### Searching crystals that contain boron for a given band gap

We look among 12 crystals that contain boron for one whose band gap equals 0.82 eV to within 0.10 eV. Each candidate in turn receives a PBE calculation in SIESTA 5.4.2. The geometries rest on r2SCAN, with which we relax each crystal before the calculations reported here.

The table below gives the known mean atomic mass of each candidate.

| candidate | structure | mean atomic mass (u) |
|---|---|---|
| Nb2BC | R-3m | 52.2 |
| Mo2BC | R-3m | 53.7 |
| Sc4InBN6 | P3m1 | 32.5 |
| Al3B3SbN5 | Amm2 | 25.4 |
| Ga2InBN4 | P3m1 | 40.1 |
| ScIn2BN4 | P3m1 | 42.7 |
| ScGa2BN4 | P3m1 | 31.4 |
| B4PN3 | Cm | 14.5 |
| Ru2BC | R-3m | 56.2 |
| AlGaBN3 | P3m1 | 24.9 |
| InB5Sb5As | Cm | 71.0 |
| ScAlBN3 | P3m1 | 20.8 |

The choice of the next candidate follows a trend seen in earlier results for crystals that contain boron: a higher mean atomic mass mostly comes with a smaller band gap. We take Nb2BC first and obtain a band gap of 0.00 eV. This result is too low, so we turn to a crystal with a lower mean atomic mass: Ga2InBN4, whose mean atomic mass is 40.1 u. It gives 1.07 eV. Drawing a straight line through the two latest results, we expect the target at a mean atomic mass of roughly 42.9 u. ScIn2BN4, with 42.7 u, lies nearest among the rest. It yields 0.78 eV. The result meets the target of 0.82 eV, so this crystal is the one sought.